## Solution: choosing the biaxial strain in the (0001) plane that gives KLaS2 (R-3m) its wanted density

Question: which biaxial strain in the (0001) plane gives KLaS2 (R-3m) a density of 3.65 g/cm³, within 0.01 g/cm³? It is answered by runs with PBEsol+D3(BJ) in GPAW 26.7.0. At settings other than 0, +1.5, +3 and +4.5 %, no runs are possible.

The first run, at +1.5 %, gives 3.68 g/cm³. So far the result is too high, and stretching a crystal usually lowers its density. This points to +4.5 % as the next setting. It gives 3.59 g/cm³.

A straight line through the last two runs reaches the target at about +2.5 %. The nearest available setting is +3 %, which gives 3.63 g/cm³. Conclusion: no setting meets the target. +1.5 % and +3 % are neighbours, and the target of 3.65 g/cm³ falls between their results without either coming within the tolerance. Closest is +3 % at 3.63 g/cm³, and linear interpolation puts the target near +2.4 %.

The table below collects every run from the steps above, in the order they were carried out.

\begin{tabular}{lr}
\hline
strain (\%) & density (g/cm³) \\
\hline
1.5 & 3.68 \\
4.5 & 3.59 \\
3 & 3.63 \\
\hline
\end{tabular}